Calculations with PBE in GPAW were used to find the pressure that brought the minimum direct gap of Na2WO4 (spinel) to 5.27 eV, within 0.02 eV. We could run the calculations at 0, 5, 10 and 20 GPa, and at no other settings.

First run at 0 GPa: 4.94 eV.

The first run had used a setting at one end of the range, and its result was too low. Only settings on one side were left, so 5 GPa came next. It gave 5.14 eV.

Fitting a straight line to the last two runs gave about 8.3 GPa. The closest setting on hand, 10 GPa, was run next and gave 5.21 eV.

Right direction, too short a step. Continued to 20 GPa: 5.26 eV.

This result was close enough to the target of 5.27 eV, within the tolerance, and the search was finished.